Screening crystals that contain carbon by basal-plane Drude plasma energy

Which of 15 crystals that contain carbon has a basal-plane Drude plasma energy of 4.9 eV, within 0.2 eV? I calculate the basal-plane Drude plasma energy with r2SCAN in VASP, one candidate at a time. I list below the Fermi velocity of each candidate, as known from earlier calculations.

```
candidate  structure  mean Fermi velocity (×10⁵ m/s)
NbAlC            R3m                             5.9
LaC2          I4/mmm                             7.6
VWC2           P-4m2                             3.8
AlWC2           P3m1                             3.2
HfTiCN          P3m1                             4.5
ZrC2          P6/mmm                             8.6
HfWCN           P3m1                             3.6
YC2           I4/mmm                             9.7
WGeC2            R3m                             4.2
Y2C             R-3m                             2.3
AlWAsC          P3m1                             6.4
TaSiC2          P3m1                             3.4
HfTiAsC         P3m1                             2.8
TaC2          P6/mmm                             7.9
HfNbC            R3m                             4.1
```

Among crystals that contain carbon, those with a higher Fermi velocity have mostly shown a higher basal-plane Drude plasma energy in earlier results. I relied on this when selecting candidates.

My first calculation is for HfNbC and gives 4.3 eV.

Since the value is below the target, I choose HfTiCN, whose Fermi velocity is higher at 4.5 ×10⁵ m/s. Its result is 3.6 eV.

Contrary to the rule of thumb, HfTiCN took the value further from the target. The Fermi velocity clearly does not decide everything, and I go on. To bring the value up, I pick NbAlC, with a higher Fermi velocity (5.9 ×10⁵ m/s), and get 4.0 eV.

A linear estimate from the last two results points to a Fermi velocity near 9.1 ×10⁵ m/s. The closest remaining candidate is ZrC2, at 8.6 ×10⁵ m/s, which gives 8.8 eV.

A linear estimate gives a Fermi velocity of about 6.4 ×10⁵ m/s. The nearest remaining candidate is AlWAsC with 6.4 ×10⁵ m/s, and its result is 4.7 eV.

With this result, the search is complete. This is the crystal I was after.